At which pressure does MoPI (P-6m2) have a volume per atom of 18.50 Å³, within 0.07 Å³? We answer this question with PBE+D3(BJ) calculations in GPAW 26.7.0. We can only run the calculations at 0, 1.5, 3 and 6 GPa.

The first run, at 0 GPa, gives 19.89 Å³. The current value is too high, and pressure lowers the volume per atom. The next setting is therefore 1.5 GPa. It returns 19.46 Å³. Drawing a straight line through the last two results, we place the target at about 4.8 GPa. At 6 GPa, the nearest setting we can use, the result is 18.50 Å³. This meets the target of 18.50 Å³ within the tolerance, and the search finishes after three runs.